# Bi2Sb2Te5Se (single layer): electron affinity against strain along a shortest lattice vector under uniaxial stress

At what strain along a shortest lattice vector under uniaxial stress does the electron affinity of Bi2Sb2Te5Se (single layer) reach 4.62 eV, within 0.01 eV? To be settled by PBEsol calculations in GPAW 26.7.0. Possible settings for the runs: 0, +0.75, +1.5 and +3 % only.

Starting at 0 % gives 4.50 eV.

A value below the target at the end of the range leaves only one direction open. The run with +1.5 % comes next and gives 4.61 eV.

Inside the tolerance, so search finished. Total: two runs.